Finding the share of Hg replaced by Zn at which KHgSb (P-6m2) reaches a target mean nearest-neighbour distance

The task is set for KHgSb (P-6m2). At which share of Hg replaced by Zn does its mean nearest-neighbour distance come to 3.174 Å, within 0.008 Å? Calculations with PET-OMat-S in UPET are used to answer this. No settings other than 0, 33.3, 66.7 and 100 % can be used for the runs.

The starting point is 100 %. There, 3.018 Å is found. Too low a value was returned by the first run. That run had been made at an extreme setting. For this reason the remaining candidates all lie on one side, and 33.3 % is taken next. The result is 3.069 Å. The last change helped, but not enough. So the search goes further, to 0 %. There, 3.178 Å is found. The tolerance is met, so no further runs are needed. The exact target, 3.174 Å, is expected at about 1.2 % by interpolation between the runs.

For reference, the runs are tabulated below in the sequence in which they were performed.

```
share replaced (%)	mean nearest-neighbour distance (Å)
100	3.018
33.3	3.069
0	3.178
```